This section follows a search for the share of Ge replaced by Si that brings the lattice parameter a of Pt2Ge (P-62m) to 6.485 Å, with a tolerance of 0.010 Å, based on r2SCAN runs in VASP. Runs are available at 0, 33.3, 66.7 and 100 % and at no other settings, which means the setting in question can only be one of these.

A first calculation at 33.3 % yields 6.641 Å. Being too high, this value calls for a second run to settle the direction, made at 0 % and giving 6.726 Å. A straight line through the last two runs reaches the target at about 94 %, so the nearest available setting, 100 %, is taken next and gives 6.479 Å. Since the value is within the tolerance, the search ends at this run, having used three runs in total.